### Which of the crystals of space group Imm2 that contain oxygen has the wanted mean nearest-neighbour distance

This search goes through 13 crystals of space group Imm2 that contain oxygen to find a mean nearest-neighbour distance of 2.0947 Å, within 0.0200 Å. We calculate the mean nearest-neighbour distance with PBEsol in VASP for one crystal at a time. Each candidate comes with a known mean atomic mass, as listed below:

| candidate | mean atomic mass (u) |
|---|---|
| Cd2SiH2O5 | 33.5 |
| ScTaPb2O6 | 73.6 |
| Na2LiN3O6 | 15.9 |
| CrReW2O12 | 49.9 |
| BaSr3Ni4O8 | 47.7 |
| Ti3SnO4 | 40.8 |
| AlGaCu2O4 | 36.0 |
| NaTi2O4 | 26.1 |
| HfTi2WO8 | 48.8 |
| HfSi2GeO8 | 36.3 |
| LuYIn2O6 | 59.0 |
| Mg2Cu3O5 | 31.9 |
| MgSc2SnO6 | 32.9 |

Earlier results for crystals of space group Imm2 that contain oxygen show that those with a higher mean atomic mass mostly have a larger mean nearest-neighbour distance, and this guides the choice of the next candidate. A first calculation for Mg2Cu3O5 yields 1.9526 Å. The value falls short, so the search moves to a higher mean atomic mass. Ti3SnO4, at 40.8 u, returns 2.1009 Å. The crystal thus fulfils the condition, and the search ends after two runs.